The uniaxial stress of SrTiO3 (cubic perovskite) is to reach 3.27 GPa, within 0.40 GPa, by a suitable choice of strain along [111] under uniaxial stress. Calculations with PBEsol in VASP find it. Only the settings -1.6, -0.8, +0.8 and +1.6 % can be used for runs.

The first run, at -1.6 %, gives -4.66 GPa. The value is too low. We know that more stretching needs more tensile stress, so +0.8 % is the setting to try, and it yields 2.24 GPa. The last step went the right way but not far enough, so the next run is at +1.6 %, further on. It gives 4.43 GPa. No setting meets the tolerance. The target 3.27 GPa lies between the results for the neighbours +0.8 % and +1.6 %, but neither is close enough. The nearer is +0.8 %, with 2.24 GPa, and a straight line between the two reaches 3.27 GPa at about +1.18 %.